The aim is to identify which of 11 yttrium-doped crystals that contain oxygen has a change in volume per atom of -1.3 % within 0.2 %. Candidates are calculated one after another with r2SCAN in the unnamed code.

The following table lists the distance to the site's neighbours of every candidate, as known from earlier calculations.

```
candidate,crystal structure,defect,mean distance to neighbours (Å)
SrO2,Cmcm,"Y-doped, cell of 36 atoms",2.3836
BaSb2O6,P-31m,"Y-doped, cell of 54 atoms",2.4627
ScTaO4,P2/c,"Y-doped, cell of 24 atoms",2.2420
MgVO2,C2/m,"Y-doped, cell of 32 atoms",2.2595
Zr2HfTiO8,C222,"Y-doped, cell of 36 atoms",2.2366
IrO2,P4_2/mnm,"Y-doped, cell of 24 atoms",2.1530
SrSc2O4,Cmcm,"Y-doped, cell of 42 atoms",2.3698
ZrSiO4,I4_1/amd,"Y-doped, cell of 48 atoms",2.3109
BaSrHfTiO6,F-43m,"Y-doped, cell of 40 atoms",2.7335
ScNbO4,P2/c,"Y-doped, cell of 24 atoms",2.2490
SrTiO3,I4/mcm,"Y-doped, cell of 40 atoms",2.6783
```

The choice of candidates is guided by earlier results for yttrium-doped crystals that contain oxygen, in which a larger distance to the site's neighbours mostly goes with a smaller change in volume per atom.

1. The calculation of Y-doped ScTaO4 is carried out first and gives 2.4 %.
2. A larger distance to the site's neighbours is sought in the next candidate because the last result lies above the target. This leads to Y-doped BaSb2O6, with 2.4627 Å, which gives -2.8 %.
3. Drawing a straight line through the last two points, the target should sit near a distance to the site's neighbours of 2.3990 Å. Y-doped SrO2 is nearest among those left, with 2.3836 Å, and comes out at -1.6 %.
4. A linear estimate from the last two results places the target near a distance to the site's neighbours of 2.3638 Å. The closest remaining candidate is Y-doped SrSc2O4, at 2.3698 Å, which yields -1.3 %.

With this result inside the tolerance, the crystal is identified as the one sought, after four runs.